**A target maximum gap near the Fermi level among antimony-doped crystals**

The task is to identify which of 14 antimony-doped crystals reaches a maximum gap near the Fermi level of 0.385 eV within 0.050 eV. Calculations with r2SCAN+rVV10 in the unnamed code treat one candidate at a time.

For each candidate, the distance to the site's neighbours is known from earlier calculations and is given below.

```
candidate	crystal structure	defect	mean distance to neighbours (Å)
Si9Sn	R3m	Sb-doped, cell of 40 atoms	2.555
WMoTe4	P-6m2	Sb-doped, cell of 24 atoms	2.732
SiBi4Te7	P-3m1	Sb-doped, cell of 48 atoms	3.130
WMo3Te8	P-6m2	Sb-doped, cell of 36 atoms	2.729
SnPb3O4	I4mm	Sb-doped, cell of 32 atoms	2.071
Mg2PN3	Cmc2_1	Sb-doped, cell of 72 atoms	1.941
Si2Ge3Sn	Cm	Sb-doped, cell of 36 atoms	2.608
GaP	zinc blende	Sb-doped, cell of 54 atoms	2.537
Sn2Pb4Te5Se	P3m1	Sb-doped, cell of 36 atoms	3.044
TiSnSe2S2	P3m1	Sb-doped, cell of 24 atoms	2.641
ZnAlGaO4	Imma	Sb-doped, cell of 28 atoms	2.186
Mg2SiO4	spinel	Sb-doped, cell of 56 atoms	2.303
SnS2	CdI2 type	Sb-doped, −1.6% biaxial strain in the (0001) plane, cell of 54 atoms	2.602
BiFeO3	R3c	Sb-doped, cell of 40 atoms	1.991
```

Among antimony-doped crystals, a larger distance to the site's neighbours mostly goes with a smaller value of maximum gap near the Fermi level, according to earlier results. The search makes use of this. The first candidate is Sb-doped SnS2, with a maximum gap near the Fermi level of 1.200 eV. The result lies above the target. The search therefore moves to Sb-doped Sn2Pb4Te5Se, whose distance to the site's neighbours is larger at 3.044 Å, and obtains 0.414 eV. This is the crystal that was looked for, and the search ends.